**Volume per atom among crystals that contain hafnium**

Target: volume per atom of 16.077 Å³, tolerance 0.500 Å³, among 9 crystals that contain hafnium. Volume per atom is computed per candidate, using rev-vdW-DF2 in VASP 6.6.1. Known mean atomic mass for each candidate:

```
candidate      structure  mean atomic mass (u)
Zr4HfPtS12          C2/m                  62.4
HfWTe3S            P-3m1                 129.5
Zr2HfSe3S3          P3m1                  77.1
Hf2Te2C           I4/mmm                 124.8
HfNbCr2N2           P4mm                  67.2
HfV3Si4               Pm                  55.5
HfSi7Ge4C4          P3m1                  44.6
Hf2NbTe6           P-31c                 135.1
Hf2Pd       antifluorite                 154.5
```

The choice follows a trend seen before in crystals that contain hafnium. A higher mean atomic mass there mostly means a larger volume per atom.

Run 1, HfWTe3S: 25.530 Å³.

Result too high. Next candidate HfNbCr2N2, mean atomic mass 67.2 u, lower than before. Result 11.477 Å³.

A straight line through the last two results puts the target at a mean atomic mass of about 87.6 u. Closest remaining: Zr2HfSe3S3 (77.1 u), giving 23.632 Å³.

Search closed without a match. From the results so far and the selection rule, the wanted crystal should have a mean atomic mass between 67.2 u and 77.1 u, but none of the untried candidates falls in that range. Closest result: 11.477 Å³ for HfNbCr2N2.